Using UPET 0.3.1 with PET-OMat-S, I searched for the pressure at which the density of Ti2Ag (I4/mmm) comes to 6.508 g/cm³, within 0.010 g/cm³. The settings we could run are 0, 1.5, 3 and 4.5 GPa. Nothing in between was computed.

First run at 1.5 GPa: 6.596 g/cm³. Pressure raises the density. Given that the value is too high, 0 GPa is the sensible next setting, and it gives 6.510 g/cm³. Good enough. The search ends here, after two runs in total.